This search targets a density of 7.00 g/cm³ (within 0.04 g/cm³) for In (I4/mmm), varying the share of In replaced by Ga. All runs use r2SCAN in the unnamed plane-wave code. Runs can be performed at 0, 37.5, 50, 87.5 and 100 %, but not at any intermediate setting.

A first run at 87.5 % gives 6.57 g/cm³. The value is below the target. A second run at 50 % is needed to find the direction, and gives 6.90 g/cm³. The last two runs suggest, on a straight line, a setting of about 39 %. We use 37.5 % and get 6.99 g/cm³. This is within the tolerance, so the search ends here after three runs.

All the runs described above appear in the following table, in the order in which they were made.

```
share replaced (%)  density (g/cm³)
87.5                           6.57
50                             6.90
37.5                           6.99
```